## Target formation energy among crystals of space group P6_3/mmc

MACE-MPA-0 calculations in MACE 0.3.16, one candidate at a time, seek a formation energy of -1.90 eV/atom (within 0.10 eV/atom) among 10 crystals of space group P6_3/mmc.

Values of mean nearest-neighbour distance for the candidates, taken from earlier calculations:

```
candidate,mean nearest-neighbour distance (Å)
BaAgBi,3.17
Zn4AlInO7,1.98
V2InN,2.22
MnMoN2,2.10
CoCuSn,2.56
InSiPb,3.09
LiAlO2,1.81
Ba3LaRu2O9,2.19
BaPdO3,2.22
LuTaN2,2.25
```

In earlier results for crystals of space group P6_3/mmc, the formation energy is mostly higher where the mean nearest-neighbour distance is larger. Candidates are chosen accordingly.

First candidate: InSiPb, giving 0.36 eV/atom.

This is too high, so a crystal with a smaller mean nearest-neighbour distance comes next: MnMoN2, with 2.10 Å. It gives -0.42 eV/atom.

The result is too high, so LiAlO2 follows, with a smaller mean nearest-neighbour distance of 1.81 Å. It yields -2.62 eV/atom.

A linear estimate from the last two results places the target near a mean nearest-neighbour distance of 1.90 Å. The closest remaining candidate is Zn4AlInO7, at 1.98 Å, giving -1.90 eV/atom.

The value falls inside the tolerance, so the search stops with this crystal.